I search for the share of Fe replaced by Co that brings the net spin moment per atom of Fe3NiB2 (Fmm2) to 0.97 μB ± 0.03 μB, calculating with PBEsol in VASP 6.6.1. The settings I can compute are limited to 0, 33.3, 66.7 and 100 %.

My first run is at 100 %. It gives 0.36 μB. My first run used the setting at one end of the range, and its result came out too low. That leaves only settings on one side, so I ran 33.3 % next, which gives 0.84 μB. A straight line through the last two runs reaches the target at about 15 %. The nearest available setting is 0 %, which gives 0.97 μB. This result lies within the tolerance of the target, and I stop after three runs.